Among 14 crystals of three elements, we seek one with a maximum zone-centre phonon frequency without LO shift of 112.06 cm⁻¹ within 20.00 cm⁻¹. The maximum zone-centre phonon frequency without LO shift is calculated for one candidate at a time with PBE in GPAW 26.7.0.

The mean nearest-neighbour distance of each candidate, known from earlier calculations, is listed below.

```
candidate          mean nearest-neighbour distance (Å)
SrMgBr4 (R-3m)                                  2.8501
ZnCd3Se4 (P-43m)                                2.5670
HfTa2C3 (P-3m1)                                 2.2566
Rb4SeS4 (P-43m)                                 2.8354
Na3Li3Sb2 (P3m1)                                2.9434
MgHgS2 (R3m)                                    2.5013
TlBiTe2 (R-3m)                                  3.2451
Al2CoAg (Heusler)                               2.6317
Cd2AgAu (Heusler)                               2.9265
AlGa2Sb3 (P3m1)                                 2.6877
Sr4Bi2O (I4/mmm)                                2.9070
MnCdSe2 (R3m)                                   2.5777
Sc2GeSe4 (I-4m2)                                2.6883
HfGeO4 (Pnc2)                                   1.9012
```

As earlier results for crystals of three elements show, candidates whose mean nearest-neighbour distance is larger usually have a maximum zone-centre phonon frequency without LO shift that is lower. The search is steered by this trend. We begin with AlGa2Sb3, for which the maximum zone-centre phonon frequency without LO shift comes out as 309.59 cm⁻¹. The value lies above the target. The next candidate, Na3Li3Sb2, has a larger mean nearest-neighbour distance of 2.9434 Å and gives 307.37 cm⁻¹. With the result too high, TlBiTe2 is selected for its larger mean nearest-neighbour distance (3.2451 Å). Its calculated value is 105.42 cm⁻¹. This crystal is therefore the one sought, and the search ends after three runs.